Finding the pressure that gives CuAg5As2S8 (C2) a target change in volume per atom

The aim is to find the pressure that brings the change in volume per atom of CuAg5As2S8 (C2) to −3.316 %, with a tolerance of 0.100 %. Runs were done with HSE06 in VASP. Apart from 0.5, 1, 1.5 and 2 GPa, no settings are accessible to the runs.

A first calculation was made at 1 GPa, giving −1.741 %. This is too high, and from one run the direction to go is not known, so a second run is made at 2 GPa. It gives −3.318 %.

With this, the tolerance is satisfied and the search was stopped. If the runs are interpolated, exactly −3.316 % corresponds to about 1.999 GPa.